## The band gap across crystals that contain bromine and the choice of a candidate

Which of 9 crystals that contain bromine has a band gap of 5.017 eV, to within 0.200 eV? To answer this, the band gap is calculated candidate by candidate with HSE06@PBE, using GPAW 26.7.0. As a preliminary step, the crystal structures had been relaxed with PBEsol, and these structures were then used unchanged. Already available for every candidate is the mean atomic mass, listed in the following table.

| candidate | structure | mean atomic mass (u) |
|---|---|---|
| Sr2H2BrCl | P4mm | 49 |
| Cs2SeBr6 | Fm-3m | 92 |
| Mg2AsBr | P-6m2 | 51 |
| Cs3BrCl2 | P-3m1 | 92 |
| CsKAg4IBrCl4 | Pm | 79 |
| Tl2Ge2I3Br3 | Cm | 117 |
| Sr2BBrN2 | R-3m | 49 |
| K3MoBr6 | Fm-3m | 69 |
| Li3BrCl2 | Immm | 29 |

In earlier results for crystals that contain bromine, those with a higher mean atomic mass have mostly shown a smaller band gap, and the selection of candidates relies on this. For Mg2AsBr, with which the search opens, the result is 1.315 eV. This is too low, so the next candidate should have a lower mean atomic mass. We choose Sr2H2BrCl, whose mean atomic mass is 49 u, and obtain 5.053 eV. That agrees with the target of 5.017 eV closely enough, so this is the crystal in question, and the search stops.